**Zr3HfO8 (Amm2): adjusting the biaxial strain in the (001) plane to reach a set effective electron mass**

The task in this exercise is to find the biaxial strain in the (001) plane that brings the effective electron mass of Zr3HfO8 (Amm2) to 0.919 mₑ, to within 0.007 mₑ, using r2SCAN as implemented in VASP. Calculations are available only at the following settings: -3, -2, -1 and 0 %.

We begin at 0 % and obtain 0.874 mₑ. Here the first result is too low, and it came from an extreme setting. That leaves settings on one side only. Taking −2 % next, we obtain 0.934 mₑ. Since the target falls between the values at −2 % and 0 %, the next run is at −1 %, between the two. The result is 0.901 mₑ. Since −2 % and −1 % are neighbours and their results straddle 0.919 mₑ without either falling within the tolerance, no available setting fits. The best we can do is −2 %, at 0.934 mₑ. Drawing a straight line between the two results, the target is reached at about −1.5 %.